**Searching among films that contain selenium for a chosen surface energy**

Among 12 films that contain selenium, a crystal with a surface energy of 0.148 J/m² is sought, with a tolerance of 0.020 J/m². Each candidate is calculated in turn, using PBE in the unnamed plane-wave code.

Earlier calculations give the mean nearest-neighbour distance of every candidate. These values are collected in the table below.

| candidate | crystal structure | film | mean nearest-neighbour distance (Å) |
|---|---|---|---|
| K2Au2GeSe4(010) | Fddd | 14.0 Å | 2.6308 |
| ZnCd2Se2S(100) | I-4m2 | 4.2 Å | 2.4475 |
| Zn2SeS(11-20) | P3m1 | 4.0 Å | 2.3138 |
| SnPb3Te3Se(110) | P4/mmm | 6.4 Å | 2.9675 |
| Nb2Se3(010) | P2_1/m | 5.2 Å | 2.5344 |
| Zn3Cd3TeSe3S2(10-10) | P31m | 12.6 Å | 2.4488 |
| Sn4PbTe4Se(110) | I4mm | 12.8 Å | 2.9667 |
| PdSe2(111) | Pa-3 | 7.3 Å | 2.5157 |
| SnPbSe2(11-20) | R-3m | 8.7 Å | 2.8161 |
| Cu3Se2(100) | P-42_1m | 9.6 Å | 2.3645 |
| CdHg4TeSe4(010) | Imm2 | 6.7 Å | 2.6727 |
| K2CdSiSe4(100) | I-4 | 3.8 Å | 2.5928 |

Among films that contain selenium, a larger mean nearest-neighbour distance mostly goes with a lower surface energy, as earlier results show. The search uses this to choose the next candidate. Beginning with Sn4PbTe4Se(110), the calculated surface energy is 0.053 J/m². Being below the target, this calls for a candidate with a smaller mean nearest-neighbour distance. CdHg4TeSe4(010), at 2.6727 Å, gives 0.168 J/m². With this result, the target of 0.148 J/m² is met within the tolerance. The crystal sought has thus been found.